Formation energy of LaTbCo4 (F-43m) as a function of share of Co replaced by Fe

We look for the share of Co replaced by Fe that brings the formation energy of LaTbCo4 (F-43m) to 0.004 eV/atom (tolerance 0.007 eV/atom), calculating with PBEsol in the unnamed plane-wave code. Only the settings 0, 25, 50, 75 and 100 % are available for runs.

A first run at 75 % yields −0.025 eV/atom. Too low, but one run alone gives no direction. A second run at 25 % gives −0.117 eV/atom. From a linear estimate the target lies at about 91 %. Running at the nearest setting, 100 %, yields 0.008 eV/atom. This matches the target of 0.004 eV/atom within tolerance. The search stops after three runs.

The table below lists all runs described above, in the order in which they were made.

| share replaced (%) | formation energy (eV/atom) |
|---|---|
| 75 | −0.025 |
| 25 | −0.117 |
| 100 | 0.008 |